The question was which of 8 crystals of space group C2 that contain bismuth would reach a longitudinal speed of sound of 1.976 km/s, to within 0.070 km/s. To answer it, the longitudinal speed of sound was calculated for one candidate after another with MACE-MPA-0, using MACE 0.3.16.

Earlier calculations had given the mean nearest-neighbour distance for each candidate, as shown in the following table.

<table>
<tr><th>candidate</th><th>mean nearest-neighbour distance (Å)</th></tr>
<tr><td>AuPdSn6Bi2</td><td>2.8599</td></tr>
<tr><td>CsRbTl2Bi4O8</td><td>2.2868</td></tr>
<tr><td>Na2BiSbO4</td><td>2.1508</td></tr>
<tr><td>AuPdSn4Bi4</td><td>2.8872</td></tr>
<tr><td>AuBiP2O7</td><td>1.6685</td></tr>
<tr><td>ZrWBi2O8</td><td>2.0299</td></tr>
<tr><td>AuPtSn6Bi2</td><td>2.8586</td></tr>
<tr><td>CuAuSn6Bi2</td><td>2.8416</td></tr>
</table>

Earlier results for crystals of space group C2 that contain bismuth showed that those with a larger mean nearest-neighbour distance mostly had a lower longitudinal speed of sound, and this was used to guide the choice of candidates.

The search began with AuBiP2O7. Its longitudinal speed of sound came out as 3.841 km/s. To bring the value down, a candidate with a larger mean nearest-neighbour distance was needed. The choice was CuAuSn6Bi2, at 2.8416 Å, and its result was 2.552 km/s. This was too high, so a crystal with a larger mean nearest-neighbour distance was chosen next: AuPdSn4Bi4, whose mean nearest-neighbour distance was 2.8872 Å. It gave 2.006 km/s. The result was within the tolerance, so this crystal was the one looked for.